### Finding the strain along [001] under uniaxial stress at which HfC (rock salt) reaches a set density

This search finds the strain along [001] under uniaxial stress that gives HfC (rock salt) a density of 12.46 g/cm³, within 0.02 g/cm³. Each run is a PET-MAD-S 1.6 calculation in UPET 0.3.1. No setting other than -2, -1, 0, +1 and +2 % can be run.

Starting at -2 %, the value is 12.83 g/cm³. The value so far is too high. Since stretching a crystal usually lowers its density, the next run uses -1 %, which gives 12.74 g/cm³.

By a linear estimate the target lies at about +2.1 %. The run at +2 %, the nearest setting, gives 12.47 g/cm³. The result lies close enough to 12.46 g/cm³, within the tolerance, and the search is complete.